## Which biaxial strain in the (001) plane gives ZnSiAs2 (I-42d) the wanted volume per atom

This search sought the biaxial strain in the (001) plane giving ZnSiAs2 (I-42d) a volume per atom of 21.99 Å³, within 0.04 Å³. All runs used PET-OMat-S with UPET. Runs were possible only at -3, -2, -1 and 0 %.

Run 1 was made at 0 % and gave 22.25 Å³.

It is known that stretching a crystal usually gives it more volume. Because the current value was too high, -1 % was chosen next. It gave 22.00 Å³. The result fell inside the tolerance, so no further runs were made. The search took two runs.